# Locating the share of In replaced by Al at which Ga3In5N8 (P-4) attains a given lattice parameter a

The aim of this series is to determine at which share of In replaced by Al the lattice parameter a of Ga3In5N8 (P-4) reaches 4.6179 Å, within 0.0200 Å. Calculations with MACE-MPA-0 in MACE 0.3.16 are used to answer this. Only the settings 0, 20, 60, 80 and 100 % are open to calculation in the present work.

The initial run was made at 80 % and produced 4.5332 Å. This value is too low, and a single run does not show in which direction to proceed. A second run was therefore made at 100 %, giving 4.4491 Å. On a straight-line estimate through the last two results, the target lies at about 60 %. The next run was therefore made at 60 %, the nearest possible setting, and gave 4.6040 Å. This lies within the tolerance of the target, and the search is concluded after three runs.